NbSi3Ge2C2 (P3m1): finding the pressure that gives the wanted mean nearest-neighbour distance

The task: find the pressure at which NbSi3Ge2C2 (P3m1) has a mean nearest-neighbour distance of 2.128 Å, within 0.001 Å. We use PET-OMat-S in UPET for each run. Keep the available settings in mind. They are 0, 2, 4 and 6 GPa, and nothing in between.

At 0 GPa, the first run gives 2.143 Å. The last value was too high. Since pressure usually brings the atoms closer together, the right move is toward 4 GPa. The result there is 2.128 Å. The search ends here, after two runs, since this result meets the target within the tolerance.